For CuSn (NiAs type), the mean nearest-neighbour distance should reach 2.5929 Å, give or take 0.0040 Å. The setting varied is the pressure, and each run uses r2SCAN in the unnamed code. Runs are available only at the following settings: 0, 2, 4 and 6 GPa.

At 0 GPa, the starting point, the result is 2.6009 Å. So far the result is too high. It is known that pressure usually brings the atoms closer together, which points the search toward 4 GPa. That run gives 2.5668 Å. The results at 0 GPa and 4 GPa bracket the target. A run at 2 GPa, in between, gives 2.5830 Å. Here the search runs out of settings. The result for 0 GPa and the result for 2 GPa sit on either side of 2.5929 Å, but neither is within the tolerance. Of the two, 0 GPa comes closest with 2.6009 Å. Joining the two results with a straight line reaches 2.5929 Å near 0.9 GPa.

The following table gathers every run described so far, listed in the order they were done.

```
pressure (GPa)  mean nearest-neighbour distance (Å)
0                                            2.6009
4                                            2.5668
2                                            2.5830
```